Calculations with SevenNet-l3i5+D3(BJ) in SevenNet were used to determine at which biaxial strain in the (0001) plane the mean nearest-neighbour distance of Ca3LiMgB3N6 (R-3m) came to 1.7210 Å, within 0.0005 Å. The calculations were restricted to the settings 0, +1.2, +2.4 and +3.6 %, and no other values were accessible.

The search began at 0 %, which gave 1.7106 Å. The result up to this point had been too low. As stretching a crystal usually moves its atoms apart, +2.4 % lay on the side that should correct this, and it gave 1.7172 Å. A linear estimate from the last two runs put the target at about +3.8 %, so the next run was made at the nearest available setting, +3.6 %. It gave 1.7208 Å. This met the target within the tolerance, which concluded the search.